We search for the thickness of a film with (10-10) faces that brings the band gap of CuI (wurtzite) to 1.405 eV within 0.020 eV, using PBEsol in Quantum ESPRESSO. The setup permits calculations at 3.6, 7.3, 10.9 and 14.5 Å and at no other settings.

The search begins at 7.3 Å, which gives 1.578 eV. That lies above the target. One run cannot show which way to move, so the next run goes to 10.9 Å and gives 1.498 eV. The step helps but does not reach the target. The next run, at 14.5 Å, gives 1.419 eV. The result lies within the tolerance, which ends the search after three runs.